Selecting from crystals that contain aluminium by heat capacity at 300 K

Goal: among 12 crystals that contain aluminium, find one with a heat capacity at 300 K of 19.76 J/(K·mol of atoms) within 0.30 J/(K·mol of atoms). Each candidate is calculated in turn with PET-OMAD-S using UPET 0.3.1.

For guidance, the known mean atomic mass of each candidate appears in the following table.

```
candidate   structure  mean atomic mass (u)
Al3NiPtRh        P4mm                 72.94
AlPt            P2_13                111.03
Al2CuPt          P2/m                 78.15
ScAlInN3         P3m1                 38.13
Al2O3            R-3c                 20.39
Al2Se3           R-3c                 58.18
AlGa2InAs4      P-4m2                 72.62
Al4CoRu3        Im-3m                 58.76
AlBAs2          P-4m2                 46.91
TaAl3          I4/mmm                 65.47
Sc2AlInN4        R-3m                 35.97
AlPO4             I-4                 20.33
```

For crystals that contain aluminium, a higher mean atomic mass has mostly gone with a higher heat capacity at 300 K in earlier results. The choice is guided by that.

Starting with Al3NiPtRh gives 23.29 J/(K·mol of atoms).

That is too high, so a crystal with a lower mean atomic mass is next: ScAlInN3, whose mean atomic mass is 38.13 u. It gives 19.60 J/(K·mol of atoms).

This crystal is the one sought, matching 19.76 J/(K·mol of atoms). The search ends after two runs.